At which biaxial strain in the (100) plane does the in-plane stress of CaNiGeH (P4/nmm) reach -0.946 GPa, to within 0.100 GPa? Calculations with PBEsol in VASP 6.6.1 are used to find out. A run may be requested at -1, -0.5, +0.5 and +1 %, but not at any other setting.

The search starts at -1 %. The result there is -1.290 GPa. The current value is too low. It is known that more stretching needs more tensile stress, so the appropriate next step is -0.5 %, for which the value is -0.633 GPa. The search ends without a setting that fits. Between -1 % and -0.5 %, which sit next to each other among the available settings, the results bracket -0.946 GPa but both miss the tolerance. The nearer one is -0.5 %, giving -0.633 GPa, and a straight-line estimate places the target at about -0.74 %.